**The biaxial strain in the (100) plane that gives PbZrO3 (Amm2) a chosen in-plane stress**

This entry records a search for the biaxial strain in the (100) plane at which PbZrO3 (Amm2) attains an in-plane stress of -9.944 GPa to within 0.800 GPa, using PBEsol in VASP. For this question the available runs cover -3, -1.5, +1.5 and +3 % only.

The first run, at +3 %, gives 5.580 GPa. So far the result is too high. It is known that more stretching needs more tensile stress, so +1.5 % is the natural next step, and it gives 3.269 GPa. That moved toward the target without reaching it. Going further, to -1.5 %, gives -4.295 GPa. A straight line through the last two runs reaches the target at about -3.7 %. The nearest available setting is -3 %, which gives -9.648 GPa. The target of -9.944 GPa is met at -3 %, where the value is -9.648 GPa, after four runs in total.